**Which strain along [0001] under uniaxial stress gives the wanted density for NbAl10W (R-3)**

Question: at which strain along [0001] under uniaxial stress does the density of NbAl10W (R-3) come to 4.93 g/cm³, within 0.01 g/cm³? I answer it with r2SCAN calculations in VASP 6.6.1. Only -2, -1, 0, +1 and +2 % can be computed, so I stay with those.

The first run, at 0 %, gives 4.88 g/cm³. Current result: too low. Because stretching a crystal usually lowers its density, the next setting is -1 %. It gives 4.90 g/cm³. From a straight line through the last two runs: about -2.5 %. Next run at -2 %, the closest I can use. Result: 4.93 g/cm³. That meets the target of 4.93 g/cm³, and I end the search.